Let us find, among 13 crystals that contain oxygen, one whose band gap is 2.3 eV within 0.1 eV. We calculate the candidates one by one with HSE06@PBE in GPAW 26.7.0. All crystal structures were first relaxed with PBE+D3(BJ), and the calculations were then done on those structures. Each candidate's mean atomic mass is known in advance and listed here.

```
candidate           mean atomic mass (u)
LiAsO2 (P3m1)                      28.46
YAgH4O4 (P2/m)                     26.48
K2Na2Br2O (I4/mmm)                 42.85
Nb2SbAsO8 (Pm)                     42.54
CaCdH4O4 (P2/m)                    22.05
P4S3O3 (C2)                        26.81
ZnCdSn2O4 (I4mm)                   59.90
Bi4S3O3 (C2)                       98.01
Al2HgSiO6 (P-3m1)                  37.86
Mg2SnPbO4 (I4mm)                   54.81
CdSnO2 (P4/nmm)                    65.78
MgZnH4O4 (P2/m)                    15.77
ZnCdP2O6 (R3)                      33.57
```

For crystals that contain oxygen, earlier results show the mean atomic mass and the band gap mostly moving in opposite directions, so a higher mean atomic mass suggests a smaller band gap. That guides our choice.

We start with CaCdH4O4, which gives 4.3 eV.

Since the result exceeds the target, the next candidate has a higher mean atomic mass. This is CdSnO2 (65.78 u), which gives 1.5 eV.

Using a linear estimate through the last two points, we aim for a mean atomic mass of about 53.29 u. That leads us to Mg2SnPbO4, with 54.81 u, and the result is 2.0 eV.

A straight line through the last two results puts the target at a mean atomic mass of about 48.23 u. Of the remaining candidates, K2Na2Br2O comes nearest (42.85 u), and it gives 2.7 eV.

The search ends without finding a suitable crystal. By our rule and the values computed so far, the mean atomic mass should lie between 42.85 u and 54.81 u, yet none of the remaining candidates falls there. The closest result was for Mg2SnPbO4, which gave 2.0 eV.